### Finding a crystal with a chosen band gap among crystals that contain hydrogen

Which of 14 crystals that contain hydrogen has a band gap of 2.61 eV, within 0.10 eV? To find out, we calculate the band gap of one candidate after another with PBEsol in CP2K. Before these calculations, all structures were relaxed with r2SCAN+D3(BJ). Known values of the mean atomic mass for the candidates are collected in this table.

| candidate | mean atomic mass (u) |
|---|---|
| PH2SeC8F3 (P-1) | 17.7 |
| PtH12C12N2Cl4 (P-1) | 16.8 |
| H3SeC4 (P2_1/c) | 16.3 |
| Au5HCl4 (I4/mmm) | 112.8 |
| H3C4S (P2_1/c) | 10.4 |
| H3Se2C4NO (P-1) | 21.7 |
| PH2C8SF3 (P-1) | 14.5 |
| H3C4O (P2_1/c) | 8.4 |
| NiH12C12N2Cl4 (P-1) | 12.4 |
| Au5HI4 (I4/mmm) | 149.3 |
| PdH12C12N2Cl4 (P-1) | 14.0 |
| PH2C8OF3 (P-1) | 13.5 |
| TeH3C4 (P2_1/c) | 22.3 |
| PTeH2C8F3 (P-1) | 20.9 |

Earlier results for crystals that contain hydrogen show that those with a higher mean atomic mass mostly have a smaller band gap. This guides the choice of the next candidate.

1. Starting with PH2C8OF3, we obtain a band gap of 1.43 eV.
2. This is too low, so a crystal with a lower mean atomic mass is next: H3C4O, whose mean atomic mass is 8.4 u. It gives 2.80 eV.
3. To bring the value down, we go to a higher mean atomic mass. The candidate NiH12C12N2Cl4, at 12.4 u, gives 0.57 eV.
4. To bring the value up, we go to a lower mean atomic mass. The candidate H3C4S, at 10.4 u, gives 2.54 eV.

This crystal is the one sought, and the search ends with four runs in total.